Which of 13 crystals of space group P-43m that contain oxygen has a density of 4.99 g/cm³, within 0.20 g/cm³? To find out, the density is calculated with r2SCAN in VASP for one candidate at a time. The table below gives the mean atomic mass of each candidate, which is known beforehand.

\begin{tabular}{lr}
\hline
candidate & mean atomic mass (u) \\
\hline
MgZn3O4 & 36 \\
CrReO4 & 50 \\
LaZn3O4 & 50 \\
ZnCd3O4 & 58 \\
Ca3ZnO4 & 31 \\
La3ZnO4 & 68 \\
Zr3SiO8 & 36 \\
Mg3ZnO4 & 25 \\
Au4SO & 139 \\
Zr3TiO8 & 37 \\
Hf3SiO8 & 58 \\
Ag4SO & 80 \\
Zr3HfO8 & 48 \\
\hline
\end{tabular}

We know from earlier results that, within crystals of space group P-43m that contain oxygen, a higher mean atomic mass usually comes with a higher density, and we let this guide the choice.

Our first calculation is for Zr3HfO8, and the result is 7.23 g/cm³.

This is too high, so the next candidate should have a lower mean atomic mass. We take Mg3ZnO4, with a mean atomic mass of 25 u, and obtain 3.55 g/cm³.

We are below the target, so a crystal with a higher mean atomic mass comes next. For Zr3TiO8, with 37 u, the value is 5.69 g/cm³.

The linear estimate from the last two results is a mean atomic mass of about 33 u. Among the remaining crystals, Ca3ZnO4, with 31 u, is nearest, and its value is 3.22 g/cm³.

Since the value is too low, we choose MgZn3O4, which has a higher mean atomic mass of 36 u. The calculation yields 4.99 g/cm³.

With this value inside the tolerance, the search is complete after five runs, and this crystal is the one sought.